# Which biaxial strain in the (0001) plane gives SnSeS (P3m1) the band gap we want?

I want the band gap of SnSeS (P3m1) to come to 1.150 eV, within 0.006 eV, and I search for the biaxial strain in the (0001) plane that achieves this with G0W0@LDA calculations in ABINIT. Before these calculations, I relaxed the crystal structures with a different method, PBE+D3(BJ). Runs are available at -1.5, -0.75, 0, +0.75 and +1.5 % and at no other setting.

The first calculation is at -0.75 %. It gives 1.101 eV. Since the result is too low and one run shows no direction, I add a run at 0 %. It gives 1.146 eV. This meets the target of 1.150 eV within the tolerance, and the search stops.